Target: a lattice parameter a of 6.579 Å for NaCl (rock salt), within 0.050 Å. The share of Na replaced by Cs is varied. Runs use PBEsol in VASP. Runs are available only at 0, 25, 50, 75 and 100 %.

Run 1 at 100 % gives 6.899 Å. The first run sat at an extreme setting and came out too high. That leaves settings on one side only. 75 % is next. It gives 6.724 Å. A straight line through the two latest runs meets the target at about 54 %. At 50 %, the nearest setting, the run gives 6.495 Å. No available setting hits 6.579 Å. Between 50 % and 75 % the result crosses the target, but both ends fall outside the tolerance. Nearest: 50 %, 6.495 Å. Straight-line estimate: about 59 %.